Our question concerns MnFeCoNi (Pmmm): for which strain along [100] under uniaxial stress is its volume per atom equal to 10.34 Å³, within a tolerance of 0.01 Å³? We answer it by calculation, using VASP 6.6.1 with PBEsol. Only the settings -2, -1, 0, +1 and +2 % are available for the calculations.

To begin with, we try 0 %, and the result is 10.37 Å³. Our result is too high, and we use what is known to decide the next step. As stretching a crystal usually gives it more volume, the appropriate setting is -1 %. With it we obtain 10.34 Å³. The value agrees with the target of 10.34 Å³ within the tolerance, which concludes the search after two runs.